Here the question is which of 13 crystals that contain tin reaches a band gap of 0.56 eV, within 0.10 eV. We answer it by calculating one candidate after another with HSE06 in the unnamed code.

The table below collects the mean nearest-neighbour distance of every candidate, taken from earlier calculations.

```
candidate      structure  mean nearest-neighbour distance (Å)
Si3Sn3N8            Imm2                                1.893
AuSn           rock salt                                2.850
ZnSnSb2            I-42d                                2.703
NiSn           NiAs type                                2.564
InSn3              I-42d                                3.007
CeSnO4            P4/mmm                                2.244
InAu2Sn            P-6m2                                2.831
Zn2Sn2SbP3            C2                                2.462
Si3GeSn2N8            Cc                                1.779
SnPb4TeSe4           R3m                                3.080
Sn2C        antifluorite                                2.725
InSn           NiAs type                                3.093
Sr2TiSnO6           I4/m                                2.093
```

Earlier results indicate that, within crystals that contain tin, the band gap is mostly smaller where the mean nearest-neighbour distance is larger. This trend guides the selection.

First in line is InSn, with a calculated band gap of 0.00 eV.

The value lies below the target, and InSn3, with a smaller mean nearest-neighbour distance of 3.007 Å, comes next. The calculation yields 0.00 eV.

To raise the result, the next candidate is AuSn, whose mean nearest-neighbour distance of 2.850 Å is smaller. It gives 0.00 eV.

Too low, so we pick a crystal with a smaller mean nearest-neighbour distance. The choice is ZnSnSb2, at 2.703 Å, which gives 0.50 eV.

The search therefore ends with this crystal, after four runs.